The question addressed here is which biaxial strain in the (0001) plane gives Hf2Ti2CN3 (R3m) a density of 9.38 g/cm³, to within 0.02 g/cm³. Runs are carried out with PBE in Quantum ESPRESSO. The set of permitted settings is limited to -1, 0, +1 and +2 %, and any run must use one of these.

Run one is made at +1 % and gives 9.52 g/cm³.

It is known that stretching a crystal usually lowers its density. With the present value too high, the search therefore moves to +2 %, which returns 9.39 g/cm³.

The target is reached to within tolerance, and the search ends.